How to set the pressure so that Y2TaNbO8 (Immm) reaches a chosen minimum direct gap

The question is at which pressure the minimum direct gap of Y2TaNbO8 (Immm) reaches 2.39 eV, within 0.01 eV. I answered it with PBE calculations in GPAW. For this one, runs can be done at 0, 5, 10 and 20 GPa and nowhere in between.

A first calculation at 10 GPa comes out at 2.51 eV. Too high, but a single run doesn't show the trend. A second run at 0 GPa gives 2.39 eV. That is within the tolerance, so the search stops here.